Matching a target band gap within crystals of three elements

Which of 9 crystals of three elements comes to a band gap of 2.020 eV, give or take 0.200 eV? To find out, TASK calculations in GPAW 26.7.0 are run for one candidate at a time. The geometries are taken from an earlier relaxation carried out with HSE06. Already known for all of them, the mean atomic mass is shown in the following table.

\begin{tabular}{lrr}
\hline
candidate & structure & mean atomic mass (u) \\
\hline
ScCuSe2 & R-3m & 67 \\
CaMnF6 & Fm-3m & 26 \\
CuBiS2 & I-42d & 84 \\
CaSiO3 & cubic perovskite & 23 \\
GaAgTe2 & I-42d & 108 \\
AlCuSe2 & I-42d & 62 \\
Ge3PbTe4 & Cm & 117 \\
Sr3CaO4 & Pm-3m & 46 \\
LiTaO3 & R3c & 47 \\
\hline
\end{tabular}

Among crystals of three elements, a higher mean atomic mass has generally gone together with a smaller band gap in earlier results, which helps to decide which candidate to try.

First to be calculated is AlCuSe2, which comes out at 2.239 eV. To bring the result down, a crystal with a higher mean atomic mass is needed, and CuBiS2, with a mean atomic mass of 84 u, gives 0.969 eV. A straight line through the last two results puts the target at a mean atomic mass of about 66 u. Of the candidates left, ScCuSe2 comes nearest, at 67 u, and gives 1.663 eV. The search ends here without a match. Taken together, the results so far and the rule that guided the search place the mean atomic mass of the wanted crystal between 62 u and 67 u, yet none of the untried candidates falls in that range. The closest value found was that of AlCuSe2, at 2.239 eV.